This part of the data set asks which of 15 sheets that contain selenium has an energy above the bulk of 0.37 J/m², within 0.01 J/m². The energy above the bulk is calculated for one candidate at a time with PBE+D3(BJ) in CP2K 2026.2.

Previous calculations provide the layer spacing of each candidate. They are summarised in the table below.

| candidate | form | layer spacing (Å) |
|---|---|---|
| Sb4Te4SeS | 2 layers | 9.74 |
| Sn3Se2S4 | 2 layers | 5.81 |
| GaSe | 2 layers | 8.06 |
| GeSnSe4 | 2 layers | 5.88 |
| Ga2SeS | 2 layers | 7.67 |
| BiSbTe2Se | 3 layers | 9.92 |
| Sb2Se3 | 3 layers | 9.36 |
| GaIn3Te2Se2 | 2 layers | 8.60 |
| BiSb3Te2Se4 | 2 layers | 9.61 |
| GaSbTeSe2 | 2 layers | 9.61 |
| Al2TeSe | 4 layers | 8.29 |
| GeSeS | 2 layers | 5.98 |
| SnSeS | 3 layers | 5.84 |
| Sb2TeSe2 | 2 layers | 9.47 |
| SnSe2 | 4 layers | 5.95 |

For sheets that contain selenium, the layer spacing and the energy above the bulk have mostly risen together in earlier results. Those with a larger layer spacing tend to have a higher energy above the bulk, and this guides the choice.

The first candidate is GaSbTeSe2, and its energy above the bulk comes out as 0.50 J/m². That is above the target. The next candidate therefore has a smaller layer spacing: GeSeS, at 5.98 Å, which gives 0.42 J/m². To bring the result down, the search picks a crystal with a smaller layer spacing: Sn3Se2S4 (5.81 Å). It gives 0.36 J/m². The search stops here, since this crystal is the one that was looked for.